The task: among 12 films with (110) faces, find one with a minimum direct gap of 3.062 eV, within 0.070 eV. Each candidate is calculated in turn with PBE in the unnamed plane-wave code. From earlier calculations, we already have the mean nearest-neighbour distance for each candidate:

| candidate | crystal structure | film | mean nearest-neighbour distance (Å) |
|---|---|---|---|
| CaZn2CdO4(110) | – | 9 Å, Ca at the surface | 2.185 |
| ZrGeTe4(110) | Cmc2_1 | 3.9 Å | 2.701 |
| MgO(110) | rock salt | 6.0 Å | 2.009 |
| SnSe2(110) | I-42d | 8.9 Å | 2.498 |
| ZnCdSb4(110) | F222 | 4.6 Å | 2.775 |
| AlAs(110) | zinc blende | 4.1 Å | 2.411 |
| Y2Si2O7(110) | C2/m | 10.8 Å | 1.748 |
| Cs2YAgF6(110) | Fm-3m | 13.3 Å | 2.385 |
| ZnO(110) | zinc blende | 6.5 Å | 1.923 |
| NaLaO2(110) | I4_1/amd | 10.2 Å | 2.301 |
| CaO(110) | rock salt | 3.4 Å | 2.159 |
| Ba2ZnMoO6(110) | Fm-3m | 8.7 Å | 2.108 |

Earlier results for films with (110) faces show a trend. Those with a larger mean nearest-neighbour distance mostly have a smaller minimum direct gap. This guides the choice.

1. The search begins with SnSe2(110). It gives 1.272 eV.
2. Below target, so the search turns to a smaller mean nearest-neighbour distance. ZnO(110) has 1.923 Å and gives 1.360 eV.
3. Too low. We move to a smaller mean nearest-neighbour distance and pick Y2Si2O7(110) (1.748 Å). The result is 4.222 eV.

After three runs, no match has turned up. The guiding rule, together with these results, places the wanted mean nearest-neighbour distance between 1.748 Å and 1.923 Å. No candidate left to try lies inside that window. Of all the crystals computed, Y2Si2O7(110) came nearest, with 4.222 eV.